I want the biaxial strain in the (001) plane that brings the volume per atom of TiWO4 (Pmn2_1) to 11.01 Å³, within 0.02 Å³, and I find it through r2SCAN calculations in VASP. The available settings are -2, -1, 0, +1 and +2 %. I cannot run the calculation at any other value.

The run at 0 % comes first and gives 10.86 Å³. The value so far is too low. Since stretching a crystal usually gives it more volume, I moved to +2 %, which gave 11.01 Å³. With that, the target is met and no further runs are needed.